Which strain along [001] under uniaxial stress gives Si2GeO6 (C2) the wanted volume per atom

Goal: find the strain along [001] under uniaxial stress at which the volume per atom of Si2GeO6 (C2) reaches 13.703 Å³, within 0.020 Å³. Calculations with rigid-ion Morse in LAMMPS are used to answer this. Available settings for the runs: -1, 0, +1 and +2 %, and no others.

Run 1, at −1 %, comes out at 13.634 Å³.

Current result is too low, and stretching a crystal usually gives it more volume. That points to +1 %, which comes out at 13.861 Å³.

The target should fall at about −0.4 %, going by a straight line through the last two runs. 0 % is the nearest available choice and gives 13.740 Å³.

Closing this search with no hit. Best result is 13.740 Å³ from 0 %. The target, 13.703 Å³, falls between the results for the adjacent settings −1 % and 0 %, and a straight line between them would reach it near −0.3 %.

Runs so far, in chronological order:

```
strain (%)  volume per atom (Å³)
−1                        13.634
1                         13.861
0                         13.740
```